To find which of 11 crystals that contain tin reaches an effective electron mass of 0.207 mₑ within 0.010 mₑ, calculations with r2SCAN in the unnamed plane-wave code are made candidate by candidate. The band gap of each candidate is known from earlier calculations and is listed below.

| candidate | band gap (eV) |
|---|---|
| Cd2SiSnO6 (R3) | 2.316 |
| TiSnPb2O6 (R3m) | 2.928 |
| SnSiO4 (C222_1) | 3.719 |
| ZnSnAsP (I2_12_12_1) | 0.754 |
| HfSnS4 (Cm) | 0.534 |
| SiGeSn2O8 (P2) | 2.899 |
| Ba3ZrSn2O9 (P4/mmm) | 2.251 |
| BeSn2Pb3Te6 (C2/m) | 0.317 |
| Ge2SnN4 (P2_1/m) | 1.624 |
| Hf2Sn3O10 (Cmmm) | 3.169 |
| Ti2Sn3O10 (P-42_1m) | 2.311 |

For crystals that contain tin, earlier results indicate that the effective electron mass is mostly larger where the band gap is larger. The search uses this as a guide.

To begin with, Hf2Sn3O10 is calculated and yields 0.356 mₑ.

That is too high, so a crystal with a smaller band gap comes next: Cd2SiSnO6, whose band gap is 2.316 eV. It gives 0.247 mₑ.

Taking a straight line through the last two results, a band gap of about 2.003 eV should meet the target. This makes Ba3ZrSn2O9, at 2.251 eV, the next choice, and it gives 0.279 mₑ.

With Ba3ZrSn2O9, the result moved further from the target, against the guide, so the band gap alone does not settle the matter. The search goes on. Next, because the value is too high, comes Ge2SnN4, whose band gap of 1.624 eV is smaller. Its result is 0.202 mₑ.

The crystal thus meets the target within the tolerance, and the search ended.